Which of 14 crystals that contain niobium has an effective electron mass of 0.572 mₑ, within 0.100 mₑ? The effective electron mass is calculated for one candidate at a time, with PBE in VASP. Earlier calculations provide the minimum direct gap of every candidate. The values are shown below.

| candidate | minimum direct gap (eV) |
|---|---|
| TaNbCu2S6 (Pmc2_1) | 0.3 |
| BaTa2Nb2O11 (R-3m) | 2.6 |
| TaNbH2O6 (C2/c) | 3.8 |
| Ba2LaNbSe6 (C2/m) | 0.4 |
| NaNbS3 (R3c) | 1.0 |
| YNbO4 (Pmc2_1) | 3.0 |
| Nb2MnCoSb2 (R3m) | 0.3 |
| K6TaNbSe16 (C2) | 0.7 |
| Nb4AgBiO12 (P-1) | 2.4 |
| TaNbH2O6 (R3) | 3.0 |
| K3Ta2NbO9 (P-3m1) | 2.1 |
| LaNbO4 (Cmmm) | 2.4 |
| NbAu3Se4 (P-43m) | 1.0 |
| NbBO4 (I4_1/amd) | 2.7 |

Earlier results for crystals that contain niobium show that those with a larger minimum direct gap mostly have a larger effective electron mass. This was used to guide the choice of candidates. YNbO4 is calculated first. An effective electron mass of 2.961 mₑ is obtained. A crystal with a smaller minimum direct gap is required, as the last value is too high. NaNbS3, whose minimum direct gap is 1.0 eV, yields 0.523 mₑ. The target 0.572 mₑ is thereby met, so this crystal was taken as the one looked for.